**The biaxial strain in the (0001) plane needed for a given band gap of GaInO3 (R32)**

For GaInO3 (R32), the question is which biaxial strain in the (0001) plane gives a band gap of 3.038 eV, with a tolerance of 0.009 eV. The runs use HSE06@PBE in GPAW. The crystal structures had been relaxed with PBE before these calculations. Calculations are available only at -2.25, -1.5, -0.75 and 0 %.

The search begins at 0 %, which gives 2.898 eV. The search began at the end of the range of settings, where the result came out too low. This leaves settings on one side only. With −0.75 % the calculation gives 2.959 eV.

A linear estimate from the two latest runs gives about −1.72 %. Running at −1.5 %, the closest available setting, yields 3.032 eV. That is close enough to the target of 3.038 eV, and the search stops here.